We search 9 single layers for an effective hole mass of 0.452 mₑ, within 0.020 mₑ, calculating one candidate after another with optB86b-vdW in VASP. Before these calculations, the structures had been relaxed with PBE+D3(BJ).

Here is the band gap of each candidate, as found in earlier calculations.

```
candidate  band gap (eV)
WMoSeS3              1.7
WSeS                 1.8
MoS2                 1.8
ZrS2                 1.1
Ga2TeSe              1.2
MgH2O2               3.0
HfS2                 1.2
SnS2                 1.5
Mo2Se3S              1.6
```

Earlier results for single layers show that those with a larger band gap mostly have a larger effective hole mass. We use this to choose the next candidate. First up is HfS2, which gives 0.252 mₑ. That is too low, so the next pick has a larger band gap: Mo2Se3S, at 1.6 eV. It gives 0.655 mₑ. A straight line through the last two results puts the target at a band gap of about 1.4 eV. The nearest remaining candidate is SnS2, at 1.5 eV, and it gives 0.460 mₑ. The search stops with this crystal, since it is the one we were looking for.